## Finding a crystal with a required elastic constant C12 among crystals of space group I4/mmm

The task is to find, among 9 crystals of space group I4/mmm, a crystal whose elastic constant C12 is 19.04 GPa, allowing a deviation of 4.00 GPa. We calculate the candidates one after another with MACE-MPA-0 in MACE.

The table below lists the volume per atom of each candidate, as known from earlier calculations.

\begin{tabular}{lr}
\hline
candidate & volume per atom (Å³) \\
\hline
BaLaBi & 39.9 \\
Ni2PtSi6 & 14.5 \\
Al4Ga & 16.7 \\
Ni2PdSi6 & 14.5 \\
Sr2TiO4 & 14.0 \\
InAu2 & 20.0 \\
MnCo5Ni2 & 11.1 \\
NbMo4 & 16.5 \\
Cs2Rb2Br2O & 41.5 \\
\hline
\end{tabular}

Earlier results for crystals of space group I4/mmm show that those with a larger volume per atom mostly have a lower elastic constant C12. We use this trend to guide our choice.

1. To begin with, we calculate Sr2TiO4 and find an elastic constant C12 of 62.77 GPa.
2. Since the value is too high, the next candidate should have a larger volume per atom. We take InAu2 (20.0 Å³) and find 76.20 GPa.
3. This is a step in the wrong direction, although the rule of thumb suggested otherwise. The volume per atom is clearly not all that counts, as the case of InAu2 shows. Since the value is too high, the next candidate should have a larger volume per atom. We take BaLaBi (39.9 Å³) and find 16.88 GPa.

Since the value lies within the tolerance, this is the crystal we set out to find. In total the search required three runs.